The question here is which biaxial strain in the (0001) plane brings the maximum zone-centre phonon frequency without LO shift of MgTe (wurtzite) to 252.57 cm⁻¹, within 0.50 cm⁻¹. We answer it with PBE calculations in VASP. Only -1, -0.5, 0, +0.5 and +1 % are available as settings for the runs.

We start at -0.5 % and get 257.32 cm⁻¹. That lies above the target. To see which way to go, a second run is made at 0 %, and it gives 254.76 cm⁻¹.

A linear estimate from the last two runs points to about +0.43 %. The nearest setting we can use is +0.5 %, and it gives 252.27 cm⁻¹. So +0.5 % is the answer, giving 252.27 cm⁻¹ against a target of 252.57 cm⁻¹. It took three runs in all.

For reference, here are all the runs, in the order they were carried out.

\begin{tabular}{lr}
\hline
strain (\%) & max. phonon at Γ, no LO shift (cm⁻¹) \\
\hline
-0.5 & 257.32 \\
0 & 254.76 \\
0.5 & 252.27 \\
\hline
\end{tabular}